# Target mean nearest-neighbour distance for Mo5Si3 (I4/mcm): search over biaxial strain in the (110) plane

We search for the biaxial strain in the (110) plane that brings the mean nearest-neighbour distance of Mo5Si3 (I4/mcm) to 2.549 Å, allowing 0.001 Å, using PET-OMat-S in UPET 0.3.1. Only the settings 0, +1.5, +3 and +4.5 % can be computed, and the search is restricted to them.

Starting from 0 %, the calculation returns 2.525 Å. The current result is too low, and stretching a crystal usually moves its atoms apart. The search accordingly continues with +1.5 % and obtains 2.539 Å. Drawing a straight line through the last two points gives about +2.6 %. The nearest setting we can use, +3 %, yields 2.549 Å. The result is close enough to 2.549 Å, and no further runs are needed.